At which thickness of a film with (11-20) faces would the density of states near the Fermi level of ZnCd (WC type) come to 0.297 states/eV per atom, within 0.007 states/eV per atom? This was determined by revPBE calculations in SIESTA 5.4.2. Calculations could be carried out only at 5.8, 7.3, 8.7 and 10.2 Å.

At 5.8 Å, the first run gave 0.442 states/eV per atom. A value that was too high came from the first run, which had used the setting at the end of the range. The search therefore continued with 7.3 Å on the only side left, and this run gave 0.436 states/eV per atom. The previous step moved in the right direction without reaching the target, so the search continued at 8.7 Å, which gave 0.396 states/eV per atom. Continuing in the same direction, the next run was made at 10.2 Å. The result was 0.294 states/eV per atom. The result lay close enough to the target of 0.297 states/eV per atom, so the search stopped here.

For reference, the runs described above are listed below in the order in which they were made.

| thickness (Å) | DOS within 0.2 eV of the Fermi level (states/eV per atom) |
|---|---|
| 5.8 | 0.442 |
| 7.3 | 0.436 |
| 8.7 | 0.396 |
| 10.2 | 0.294 |